At which biaxial strain in the (0001) plane does the density of NbP (WC type) reach 6.565 g/cm³, within 0.006 g/cm³? We answer this with PBEsol calculations in Quantum ESPRESSO 7.5. We can only run the calculations at 0, +0.5, +1 and +1.5 %.

First run: 0 %, giving 6.606 g/cm³.

The value so far is too high. Since stretching a crystal usually lowers its density, the next setting is +0.5 %. It gives 6.565 g/cm³.

This lies within the tolerance of the target. The search took two runs.